Here we search 15 crystals that contain calcium for a density of 5.3 g/cm³, allowing 0.1 g/cm³ either way. Every calculation is a PW91 run in GPAW 26.7.0, made for one candidate before moving on.

For every candidate the mean atomic mass is known beforehand, as listed here.

\begin{tabular}{lr}
\hline
candidate & mean atomic mass (u) \\
\hline
CaPdBr6 (R-3) & 78.24 \\
SrCaSn2O6 (P4/mmm) & 46.11 \\
CaMoO3 (cubic perovskite) & 36.80 \\
CaF2 (rutile) & 26.02 \\
CaF2 (P4/mmm) & 26.02 \\
CaF2 (Pnma) & 26.02 \\
CaS (rock salt) & 36.07 \\
CaF2 (Pmc2\_1) & 26.02 \\
CaZn2Ga2 (P4/nmm) & 62.06 \\
CaClF (P4/nmm) & 31.51 \\
CaPdF6 (R-3) & 32.56 \\
CaAg (CsCl type) & 73.97 \\
BaCaSn2O6 (Fm-3m) & 51.08 \\
Sr2CaMoO6 (Fm-3m) & 40.73 \\
Ca2InAgO4 (P4/mmm) & 45.86 \\
\hline
\end{tabular}

We are guided by earlier results for crystals that contain calcium: within this group, a higher mean atomic mass mostly goes with a higher density.

1. Starting with CaF2 (P4/mmm), the calculation gives 3.1 g/cm³.
2. To bring the value up, we move to CaZn2Ga2, whose mean atomic mass of 62.06 u is higher. Its result is 5.3 g/cm³.

This crystal is therefore the one we wanted, found after two runs.